Selecting from films that contain cadmium by electron affinity

Calculations with r2SCAN+rVV10 in the unnamed code are used to find which of 9 films that contain cadmium has an electron affinity of 4.7 eV. Candidates are taken one by one, and a deviation of up to 0.1 eV is accepted. Earlier calculations give the mean nearest-neighbour distance for each candidate, as listed below.

| candidate | crystal structure | film | mean nearest-neighbour distance (Å) |
|---|---|---|---|
| CdO(001) | rock salt | 9.4 Å | 2.3382 |
| BeCdSn2P4(100) | I-4 | 14.2 Å | 2.3130 |
| CdSO4(100) | Pmn2_1 | 13.0 Å | 1.6014 |
| MgCdS2(11-20) | P3m1 | 6.1 Å | 2.4183 |
| CdPbSeS(11-20) | R3m | 6.3 Å | 2.6061 |
| BeCdTeSe(11-20) | P3m1 | 12.5 Å | 2.3555 |
| CdPbTe2(11-20) | R-3m | 6.7 Å | 2.9141 |
| CdS(11-20) | wurtzite | 10.3 Å | 2.4921 |
| Ba4CdHgSn2(10-10) | R-3m | 3.5 Å | 3.3579 |

For films that contain cadmium, earlier results show that the electron affinity is mostly smaller where the mean nearest-neighbour distance is larger. This helps in choosing which candidate to try.

First comes CdS(11-20), with an electron affinity of 4.2 eV. The value lies below the target, so the next candidate needs a smaller mean nearest-neighbour distance. CdO(001), with 2.3382 Å, gives 4.7 eV. That matches the target of 4.7 eV, so this is the crystal sought. The search stops here.